Choosing the biaxial strain in the (001) plane that gives LaAl2BiO6 (I-42m) its target minimum direct gap

We seek the biaxial strain in the (001) plane at which LaAl2BiO6 (I-42m) has a minimum direct gap of 2.426 eV (tolerance 0.008 eV). The minimum direct gap is calculated with PBE, using Quantum ESPRESSO. The runs are restricted to 0, +1.2, +2.4 and +3.6 %, and no other settings are available.

Run 1 at 0 %: 2.558 eV. The first run, at the outermost setting, gave a value that is too high. With that, the search can only move in one direction. Next comes +1.2 %, with a result of 2.485 eV.

Linearly, the target would lie at about +2.2 %. The closest setting available is +2.4 %. It gives 2.431 eV. That is close enough to the target, so we stop here.